To find which of 8 crystals of space group Imm2 has a density of states at the Fermi level of 0.139 states/eV per atom within 0.020 states/eV per atom, I calculated the candidates one by one with r2SCAN in the unnamed code. All calculations used structures that had previously been relaxed with PBEsol. The following table lists the mean atomic mass of each candidate, which was known before the search.

| candidate | mean atomic mass (u) |
|---|---|
| Nb2TeC | 81 |
| Si5Ge2Sn2C | 54 |
| VNiCu | 58 |
| EuZn2AlPt | 101 |
| EuAlPtGe2 | 104 |
| Nb2CS | 57 |
| EuAlGa2Pt | 103 |
| Nb2SeC | 69 |

Among crystals of space group Imm2, a higher mean atomic mass has mostly gone with a higher density of states at the Fermi level in earlier results, and I chose candidates accordingly.

The density of states at the Fermi level of EuAlPtGe2, the first candidate, is 0.430 states/eV per atom. Because this is too high, I picked Nb2SeC next, with a lower mean atomic mass (69 u). The calculation yields 0.194 states/eV per atom. A straight line through the last two results puts the target at a mean atomic mass of about 61 u. Of the remaining candidates, VNiCu comes nearest (58 u), and it gives 0.608 states/eV per atom. The result of VNiCu departs from the expected trend and moves away from the target, so more than the mean atomic mass is involved. The search went on. Since the result exceeds the target, the next candidate has a lower mean atomic mass. I took Si5Ge2Sn2C (54 u) and obtained 0.124 states/eV per atom. The search therefore ends here, with this crystal as the one sought.